## Finding the strain along [0001] under uniaxial stress that gives CdS (wurtzite) a chosen volume per atom

At which strain along [0001] under uniaxial stress does the volume per atom of CdS (wurtzite) reach 25.896 Å³, within 0.020 Å³? This section answers the question with optB88-vdW calculations in VASP. The set of allowed settings is limited to 0, +1, +2 and +3 %.

A first calculation at +3 % yields 26.126 Å³. We know that stretching a crystal usually gives it more volume. With the current value too high, this points to +1 % as the next setting, which gives 25.944 Å³. We are closer now, but not yet there. Going further in the same direction, to 0 %, yields 25.855 Å³. Here the search stops without success. The results for the neighbouring settings 0 % and +1 % fall on opposite sides of 25.896 Å³, and both miss the tolerance. The closer one is 0 %, at 25.855 Å³. A straight-line estimate between them gives about +0.5 %.